PBE calculations in VASP are used to find the biaxial strain in the (110) plane at which BaTi2PbO6 (I4mm) has a density of 6.27 g/cm³, to within 0.01 g/cm³. The available settings are -1, 0, +1 and +2 %, and no runs can be made at other values.

At -1 % the calculation gives 6.41 g/cm³. The value so far is too high. Since stretching a crystal usually lowers its density, the next setting is +1 %, which gives 6.26 g/cm³. This meets the target within the tolerance, and no further runs are needed. An interpolation between runs gives about +0.87 % for exactly 6.27 g/cm³.